Adjustment of isotropic strain to set the shortest interatomic distance of AlN (zinc blende)

At what isotropic strain does the shortest interatomic distance of AlN (zinc blende) equal 1.864 Å to within 0.004 Å? This is determined by PBEsol calculations in the unnamed plane-wave code. The set of permitted settings is restricted to -2.5, -1.5, -1, 0 and +2 %.

A first calculation at 0 % returns 1.895 Å.

Present result: too high. Relevant relation: stretching the lattice lengthens the bonds. Next setting: -1.5 %. Result at -1.5 %: 1.867 Å. The result lies within the tolerance, so the search ends here.